## Finding a match for a specified band gap among crystals that contain strontium

We searched among 13 crystals that contain strontium for one with a band gap of 2.59 eV, within 0.20 eV, calculating the band gap with PBEsol in ABINIT for one candidate at a time. The following table gives, for each candidate, the formation energy known from earlier calculations.

```json
[
  {"candidate": "SrFeSiO2", "structure": "P4/mmm", "formation energy (eV/atom)": -0.714},
  {"candidate": "Sr2ZrSnO6", "structure": "I4/m", "formation energy (eV/atom)": -2.850},
  {"candidate": "SrMoSnO6", "structure": "P312", "formation energy (eV/atom)": -2.153},
  {"candidate": "SrTiO3", "structure": "P4mm", "formation energy (eV/atom)": -3.272},
  {"candidate": "BaSrNbBiO6", "structure": "I-4", "formation energy (eV/atom)": -2.524},
  {"candidate": "SrPbO2", "structure": "P-3m1", "formation energy (eV/atom)": -1.822},
  {"candidate": "Sr2CaWO6", "structure": "Fm-3m", "formation energy (eV/atom)": -2.825},
  {"candidate": "SrCaH4", "structure": "P4/mmm", "formation energy (eV/atom)": -0.554},
  {"candidate": "BaSrO2", "structure": "P-3m1", "formation energy (eV/atom)": -2.621},
  {"candidate": "Sr2AlSbO6", "structure": "Fm-3m", "formation energy (eV/atom)": -2.597},
  {"candidate": "Sr3ZrTi2O9", "structure": "P-3m1", "formation energy (eV/atom)": -3.286},
  {"candidate": "CsSrF3", "structure": "cubic perovskite", "formation energy (eV/atom)": -3.424},
  {"candidate": "SrAlGeH", "structure": "P3m1", "formation energy (eV/atom)": -0.548}
]
```

The choice of candidates was guided by earlier results for crystals that contain strontium, in which a higher formation energy mostly goes together with a smaller band gap. The first candidate, CsSrF3, gives a band gap of 6.29 eV. As the value lies above the target, the search continued with SrFeSiO2, which has a higher formation energy of -0.714 eV/atom and gives 0.00 eV. Going by a linear estimate through the last two results, the target lies at a formation energy near -1.830 eV/atom. Among the remaining crystals, SrPbO2 is closest with -1.822 eV/atom, and it gives 0.89 eV. This is below the target, so we turned to a crystal with a lower formation energy, namely Sr2CaWO6 (-2.825 eV/atom), which gives 2.81 eV. A straight line through the last two results puts the target at a formation energy of about -2.710 eV/atom. Of the candidates left, BaSrO2 comes nearest, with -2.621 eV/atom. It gives 2.57 eV. This candidate is accordingly the crystal in question, which brought the search to an end.